### Selecting a crystal from crystals that contain oxygen by its shear modulus

I search 8 crystals that contain oxygen for a shear modulus of 126.0 GPa, within 3.0 GPa, calculating each candidate in turn with PBE in the unnamed code.

From earlier calculations I already have the volume per atom for every candidate:

\begin{tabular}{lrr}
\hline
candidate & structure & volume per atom (Å³) \\
\hline
Sc2Si2O7 & C2/m & 11.783 \\
SrHf2PbO6 & Pmm2 & 14.536 \\
Al3GaO6 & R3 & 9.071 \\
SnSiO4 & C222\_1 & 17.504 \\
Sr3BAsO3 & P6\_3/mmc & 20.027 \\
Na2TaAsO6 & R-3 & 10.932 \\
MgCo2O3 & P3m1 & 11.791 \\
Ca2SnO4 & Pbam & 13.428 \\
\hline
\end{tabular}

For crystals that contain oxygen, earlier results link a larger volume per atom to a lower value of shear modulus in most cases. I pick candidates with this in mind.

1. The first candidate is Sr3BAsO3, with a shear modulus of 36.5 GPa.
2. Below the target. A crystal with a smaller volume per atom comes next, Na2TaAsO6 with 10.932 Å³, giving 95.4 GPa.
3. Too low, so I move to a smaller volume per atom and pick Al3GaO6 (9.071 Å³). The result is 127.2 GPa.

The result lies within the tolerance, so this crystal is the one sought.